The question is at which biaxial strain in the (0001) plane the volume per atom of K2BrCl (R-3m) comes to 32.3 Å³, within 0.1 Å³. It was answered by calculations with r2SCAN+rVV10 using VASP. Calculations can be performed only at the following settings: -3, -2, -1 and 0 %.

The first run, at 0 %, gave 32.6 Å³.

Because stretching a crystal usually gives it more volume, a value that is too high indicates on which side the next setting should lie. Accordingly, -2 % was tried, with a result of 32.0 Å³.

A straight line through the last two runs reaches the target at about -1.0 %. The nearest available setting, -1 %, gave 32.3 Å³.

This lies within the tolerance, and the search was ended after three runs.